**Identifying a crystal with a target density of states near the Fermi level among crystals that contain palladium**

We sought, among 8 crystals that contain palladium, a crystal with a density of states near the Fermi level of 0.30 states/eV per atom to within 0.01 states/eV per atom. Candidates were calculated one after another with HSE12s using VASP. Prior to these calculations, the geometries were relaxed with r2SCAN. The candidates and their previously known mean atomic mass are as follows.

```
candidate	mean atomic mass (u)
MnPd2Sn (Heusler)	97
CuPd2Sn (Heusler)	99
CuPd2Ge (Heusler)	87
CuPd (CsCl type)	85
CoNiPdSi6 (P3m1)	44
Al3Pd2 (P-3m1)	59
AuPd (CsCl type)	152
Cu5PdSn2 (Pmm2)	83
```

Earlier results for crystals that contain palladium show that those with a higher mean atomic mass mostly have a higher density of states near the Fermi level. This trend was used to guide the choice among the candidates.

For Al3Pd2, the first candidate, the calculation yields 0.21 states/eV per atom.

The value lies below the target. The next candidate, MnPd2Sn, has a higher mean atomic mass of 97 u and gives 0.29 states/eV per atom.

The result lies within the tolerance, and this crystal is therefore the one sought.